A crystal with a prescribed mean nearest-neighbour distance from among crystals of space group P3m1

The question here is which of 8 crystals of space group P3m1 has a mean nearest-neighbour distance of 2.4369 Å, to within 0.0200 Å. I calculated the mean nearest-neighbour distance of the candidates one after another with PET-MAD-S 1.6, using UPET 0.3.1.

I list below the mean atomic mass of each candidate, which is known in advance.

| candidate | mean atomic mass (u) |
|---|---|
| AlGa4BN6 | 33.4 |
| ReWMoSe9 | 98.1 |
| AlGa2AsN2 | 44.9 |
| Ti3NbAl2N2 | 39.8 |
| Si3Ge4Sn | 61.7 |
| Cd2SeS | 84.0 |
| Ga2In4Sb3P3 | 88.1 |
| Mg5HgTe4Se2 | 82.5 |

The choice of candidates was guided by earlier results for crystals of space group P3m1, in which a higher mean atomic mass was mostly accompanied by a larger mean nearest-neighbour distance.

My first calculation was for AlGa4BN6, giving 1.8322 Å. Since the result is below the target, the next candidate was Cd2SeS, with a higher mean atomic mass of 84.0 u. This gave 2.5736 Å. That is too high. Moving to a lower mean atomic mass, I calculated Mg5HgTe4Se2, whose mean atomic mass is 82.5 u, and found 2.6934 Å. With Mg5HgTe4Se2, the value went the wrong way, despite the rule of thumb. I conclude that the mean atomic mass is not all that counts, and I continued with the remaining candidates. With the result too high, I selected Si3Ge4Sn, which has a lower mean atomic mass of 61.7 u. It yielded 2.4358 Å. This agrees with 2.4369 Å within the tolerance, so no further candidates needed to be examined.